The search covers 15 crystals of three elements, looking for a minimum optical phonon frequency of 115.1 cm⁻¹ within 8.0 cm⁻¹. I calculated the minimum optical phonon frequency for one candidate at a time, with PET-OMAD-S in UPET 0.3.1.

For each candidate, the mean atomic mass is already known, as listed below.

| candidate | structure | mean atomic mass (u) |
|---|---|---|
| MgCdAg2 | Heusler | 88.11 |
| MoSnSe4 | I-4 | 88.42 |
| Cd2HgS3 | Imm2 | 86.93 |
| Co3PdSi4 | R3 | 49.44 |
| InSbTe2 | R-3m | 122.94 |
| Al2PN | R-3m | 24.74 |
| TiCoAs | half-Heusler | 60.57 |
| Na3BiSe4 | I-43m | 74.23 |
| LaAlGe | P-6m2 | 79.51 |
| CuSnP2 | I-42d | 61.05 |
| ZrCdAg2 | Heusler | 104.84 |
| AlInP2 | R3m | 50.94 |
| TaNbC2 | P-6 | 74.47 |
| ZrTi2C3 | Immm | 37.17 |
| CuAsN2 | I-42d | 41.62 |

A helpful pattern from earlier work on crystals of three elements is that those with a higher mean atomic mass mostly have a lower minimum optical phonon frequency. We can use that to decide which candidate to try.

1. I started with Cd2HgS3, which gives 32.7 cm⁻¹.
2. That is too low, so the next candidate should have a lower mean atomic mass: TiCoAs, with a mean atomic mass of 60.57 u. It gives 244.3 cm⁻¹.
3. A linear estimate from the last two runs gives a mean atomic mass of roughly 76.67 u. The nearest crystal still available is TaNbC2 (74.47 u), with a result of 109.7 cm⁻¹.

This crystal is the answer, since its result is within the tolerance of the target.